In this part I wanted to find out at which biaxial strain in the (001) plane the volume per atom of ZnGa2CdCu2S6 (P1) reaches 18.8 Å³, within 0.1 Å³. To answer this I ran calculations with PET-OMAD-S in UPET. My calculations are limited to the settings -2.4, -1.2, 0, +1.2 and +2.4 %.

For a starting point I chose 0 %. This gave 19.4 Å³.

The value so far was too high. Since stretching a crystal usually gives it more volume, I moved to −1.2 %, which gave 19.1 Å³.

A straight line through the last two runs reaches the target at about −2.4 %. The nearest setting I could use was −2.4 %, and it gave 18.8 Å³.

That is close enough to the target of 18.8 Å³, and the search ended after three runs.